Minimum optical phonon frequency as a selection criterion for crystals that contain arsenic

Which of 13 crystals that contain arsenic has a minimum optical phonon frequency of 56 cm⁻¹, within 3 cm⁻¹? The minimum optical phonon frequency is calculated for one candidate at a time with PBE in VASP 6.6.1. The candidates and their known mean atomic masses are listed here.

| candidate | structure | mean atomic mass (u) |
|---|---|---|
| Ba2Li2AsP | Pmm2 | 65.7 |
| In2AsP | P-4m2 | 83.9 |
| Ca2Hg2SbAs | P4mm | 113.0 |
| Al2GaAsN2 | Imm2 | 37.8 |
| PbSbAsO6 | P312 | 55.5 |
| AsPS4 | I-4 | 39.0 |
| Al2InBi2As | Cm | 110.3 |
| Al2AsP | Cm | 40.0 |
| Al3As2P | I-4m2 | 43.6 |
| GaB2As3 | Imm2 | 52.7 |
| Y4CdAs4S | R3m | 80.0 |
| HgAs2O6 | P-31m | 49.6 |
| GaIn5As6 | Cm | 91.1 |

Earlier results for crystals that contain arsenic show that those with a higher mean atomic mass mostly have a lower minimum optical phonon frequency. This guides the choice of candidate.

1. The search begins with PbSbAsO6, which gives 75 cm⁻¹.
2. With the result above the target, Ba2Li2AsP follows, having a mean atomic mass of 65.7 u, which is higher. Its result is 58 cm⁻¹.

The result falls within the tolerance of the target, so this is the crystal being sought.